## The biaxial strain in the (0001) plane at which Na3TaNb2O9 (P-3m1) reaches the volume per atom I was after

My question here is simple: what biaxial strain in the (0001) plane brings the volume per atom of Na3TaNb2O9 (P-3m1) to 12.820 Å³, give or take 0.020 Å³? To find out, I ran PBE calculations in GPAW. I could only run the calculations at 0, +1, +2 and +3 %, so the answer has to come from those settings.

My first run, at +3 %, gives 12.951 Å³. So far the value was too high. It is well established that stretching a crystal usually gives it more volume, so the next setting to try was +2 %, and it gave 12.811 Å³.

This is within the tolerance, so the search is over. Interpolated between the runs, the point of exactly 12.820 Å³ comes at about +2.06 %.